Setting the band gap of Na3ClO (Pm-3m) by varying the biaxial strain in the (001) plane

At which biaxial strain in the (001) plane does the band gap of Na3ClO (Pm-3m) reach 2.252 eV, within 0.007 eV? Runs with LDA in the unnamed code answer this. Runs are restricted to -2, -1, 0, +1 and +2 %, and the search is confined to these settings.

The first run, at 0 %, gives 2.192 eV. The value is too low. One run gives no direction, so the next run is at −2 %, giving 2.266 eV. The results at −2 % and 0 % bracket the target. A run at −1 % gives 2.229 eV. The search ends without a match. The target of 2.252 eV lies between the results for −2 % and −1 %, which are adjacent settings, yet both miss the tolerance. Of the two, −2 % comes closest with 2.266 eV. Linear interpolation puts the target near −1.6 %.

The following table gathers these runs in the order in which they were made.

| strain (%) | band gap (eV) |
|---|---|
| 0 | 2.192 |
| −2 | 2.266 |
| −1 | 2.229 |